## Picking one of the crystals of space group Pmn2_1 by its maximum zone-centre phonon frequency without LO shift

Here is our question. Which of 9 crystals of space group Pmn2_1 has a maximum zone-centre phonon frequency without LO shift of 664 cm⁻¹, within 10 cm⁻¹? We calculate the maximum zone-centre phonon frequency without LO shift for one candidate at a time, using PET-MAD-S 1.6 in UPET 0.3.1. Here are the candidates with their mean atomic mass. These values are known in advance.

```
candidate   mean atomic mass (u)
IrBiS                     144.42
Ru2AsP                     77.01
Sr2LiInSb2                 90.09
NbMoO4                     42.14
IrAsS                      99.73
TaNbO4                     56.31
IrSbS                     115.35
HfPtGe2                   129.71
Zr2SiPb                   104.43
```

For crystals of space group Pmn2_1, a higher mean atomic mass mostly goes with a lower maximum zone-centre phonon frequency without LO shift. Earlier results show this. It helps us pick the next candidate. The first candidate is Ru2AsP. Its maximum zone-centre phonon frequency without LO shift comes out as 383 cm⁻¹. This falls short of the target. Next we look for a lower mean atomic mass. We take NbMoO4, whose mean atomic mass is 42.14 u. It yields 686 cm⁻¹. A straight line through the last two results puts the target at a mean atomic mass of about 44.67 u. Of the remaining candidates, TaNbO4 comes nearest (56.31 u), and it gives 658 cm⁻¹. That is a match. The crystal meets the target of 664 cm⁻¹, and the search ends after three runs.